### Search for a prescribed maximum zone-centre phonon frequency without LO shift among crystals that contain boron

Using VASP with rev-vdW-DF2, we screen 14 crystals that contain boron one by one for a maximum zone-centre phonon frequency without LO shift of 1188.6 cm⁻¹ within 30.0 cm⁻¹. Each candidate's mean nearest-neighbour distance, taken from earlier calculations, is listed in the table.

| candidate | structure | mean nearest-neighbour distance (Å) |
|---|---|---|
| BTe | P-3m1 | 1.99 |
| BP | P6_3/mmc | 1.85 |
| B2S3 | R-3c | 1.82 |
| AlB2N3 | P6_3/mcm | 1.52 |
| BAs | P6_3/mmc | 1.96 |
| B2SbN3 | R-3c | 1.59 |
| BSb | P-6m2 | 2.16 |
| TiB2 | P6/mmm | 1.96 |
| VBO4 | Cmmm | 1.73 |
| AlB4N5 | Cm | 1.47 |
| Al2B2SbN3 | Pmm2 | 1.66 |
| B2CO | P3m1 | 1.57 |
| ScBN2 | P-3m1 | 1.84 |
| ZrB2 | P6/mmm | 2.07 |

For crystals that contain boron, earlier results link a larger mean nearest-neighbour distance mostly to a lower maximum zone-centre phonon frequency without LO shift. This guides the selection.

We start with BP, whose maximum zone-centre phonon frequency without LO shift comes out as 961.5 cm⁻¹.

To raise the result, the next candidate has a smaller mean nearest-neighbour distance: B2SbN3 at 1.59 Å, yielding 1144.4 cm⁻¹.

Linear estimation suggests a mean nearest-neighbour distance of about 1.53 Å. Among those left, AlB2N3 (1.52 Å) is closest, with a result of 1187.6 cm⁻¹.

The search stops here: this is the crystal sought.